**Which thickness of a film with (001) faces brings the electron affinity of SiO2 (P4_12_12) to a set value?**

The task is to find the thickness of a film with (001) faces at which SiO2 (P4_12_12) has an electron affinity of 4.724 eV, within 0.010 eV. Calculations with PBE in GPAW 26.7.0 provide the answer. Only the settings 5.3, 7.1, 8.9 and 10.7 Å are available for runs.

A first calculation at 8.9 Å gives 4.576 eV. Too low, and with only one point you cannot tell the direction. The next run, at 10.7 Å, gives 4.499 eV. That step made things worse, so you turn back and try 7.1 Å, which yields 4.622 eV. The direction is right and the step too small. A run at 5.3 Å, further on, gives 4.730 eV. This lies within the tolerance, so the search stops.